We want to know at which shear strain between [11-20] and [0001] the mean nearest-neighbour distance of WMoN2 (P-6m2) comes to 2.1618 Å, allowing a deviation of 0.0020 Å. Calculations with PBE in VASP give the answer. The runs can only be made at the following settings: 0, +1.8, +3.6 and +5.4 %.

The search begins with a run at 0 %, which gives 2.1779 Å. The first run used a setting at one end of the range, and its value came out too high. Only settings on one side remain, so the next run uses +1.8 %. It gives 2.1620 Å. This meets the tolerance, and the search finishes.